# Biaxial strain in the (111) plane as a means of setting the strain normal to the plane of CaO (rock salt)

At which biaxial strain in the (111) plane does the strain normal to the plane of CaO (rock salt) attain -0.513 %, within a tolerance of 0.100 %? This question is addressed by SevenNet-l3i5 calculations in SevenNet 0.13.0. Calculations could be carried out only at -1.6, -0.8, +0.8 and +1.6 %.

A first calculation is made at -1.6 %, giving 0.958 %.
The current value is too high. As a crystal that is stretched in a plane usually gets thinner across it, the appropriate next setting is -0.8 %, for which the calculation returned 0.477 %.
A linear estimate from the last two runs gives about +0.85 %. The nearest setting that can be used is +0.8 %, yielding -0.475 %.
With this result inside the tolerance, the search is complete after three runs in total.